The question now is which of 12 crystals that contain sodium has a minimum direct gap of 2.242 eV, to within 0.100 eV. I calculate the minimum direct gap with r2SCAN+D3(BJ) in VASP 6.6.1, one candidate at a time. I should add that the structures themselves were relaxed earlier with r2SCAN, not with the method used for these values.

I already know the mean atomic mass of all candidates. Here it is:

```
candidate   structure  mean atomic mass (u)
NaBiS2       I4_1/amd                  74.0
NaBiS2           R-3m                  74.0
K5NaS3          P-62m                  35.0
NaBiS2           Fdd2                  74.0
NaHO           P2_1/m                  13.3
CsNaGe2Br6         Pm                  78.1
NaAsIN            R3m                  59.7
Na4GeO3            Cc                  26.6
NaH         rock salt                  12.0
Na3Sb           Fm-3m                  47.7
Na4SnO3            Cc                  32.3
NaAsNF            R3m                  32.7
```

Within crystals that contain sodium, earlier results point to a trend: the mean atomic mass and the minimum direct gap mostly move in opposite directions. I choose the next candidate with this in mind.

The first candidate is NaBiS2 (R-3m). It gives 1.948 eV.

That is too low, so I turn to a crystal with a lower mean atomic mass: Na3Sb, at 47.7 u. It gives 1.198 eV.

The result for Na3Sb moved away from the target, against the rule of thumb, so the mean atomic mass is not all that matters. I carry on with the search. Since the value lies below the target, I choose a crystal with a lower mean atomic mass. This is Na4GeO3 (26.6 u), which gives 2.441 eV.

From a linear estimate based on the last two results, the target should lie near a mean atomic mass of 30.0 u. The closest remaining candidate is Na4SnO3 (32.3 u). It gives 2.284 eV.

That is within the tolerance, so this is the crystal I was looking for.